The lattice parameter b of Zr3TiS8 (Amm2) should reach 8.75 Å, within 0.01 Å. The pressure needed for this is found from PBE calculations in VASP 6.6.1. Calculations are available only at the following settings: 0, 1.5, 3 and 4.5 GPa.

Starting at 0 GPa, the value comes out as 8.86 Å.

The value so far is too high. Since pressure usually shortens the lattice parameters, the next run uses 3 GPa, which gives 8.75 Å. This meets the target of 8.75 Å: 3 GPa gives 8.75 Å, after two runs.